Here the goal is a band gap of 6.9 eV, to within 0.2 eV, among 11 sheets that contain aluminium. I did the calculations one by one with r2SCAN+D3(BJ) in VASP.

For each candidate, the mean nearest-neighbour distance is known from earlier calculations and is shown below.

| candidate | form | mean nearest-neighbour distance (Å) |
|---|---|---|
| Al8Te2Se3S3 | 2 layers | 2.423 |
| Al4TeSeS2 | single layer | 2.373 |
| AlCl3 | 2 layers | 2.318 |
| AlIn2Se3 | 2 layers | 2.493 |
| AlSb | 2 layers | 2.793 |
| ScAlSe3 | single layer | 2.446 |
| ScAlCl6 | 2 layers | 2.347 |
| Mg2Al2Se5 | 2 layers | 2.452 |
| AlSe | 4 layers | 2.449 |
| AlClO | 2 layers | 2.001 |
| AlTe | 2 layers | 2.603 |

For sheets that contain aluminium, earlier results show that those with a larger mean nearest-neighbour distance mostly have a smaller band gap, so I used that to guide the choice.

The first candidate is AlIn2Se3, and its band gap comes out as 2.0 eV.

The value is too low, so AlClO is tried next for its smaller mean nearest-neighbour distance of 2.001 Å. It gives 6.9 eV.

That matches 6.9 eV, so this is the crystal I was after, found in two runs.